Calculations with MACE-MPA-0 in MACE are used to find the share of Sc replaced by Al at which the longitudinal speed of sound of Sc2O3 (R-3c) comes to 9.5 km/s, within 0.1 km/s. Calculations can be run only at the settings 0, 25, 50, 75 and 100 %, so the answer has to be taken from among these values.

A first run is made at 100 %. It gives 10.5 km/s. The search began at the edge of the available settings, where the result came out too high. This leaves one direction open, and the run with 75 % gives 9.5 km/s. Since this falls within the tolerance, the search is complete after two runs.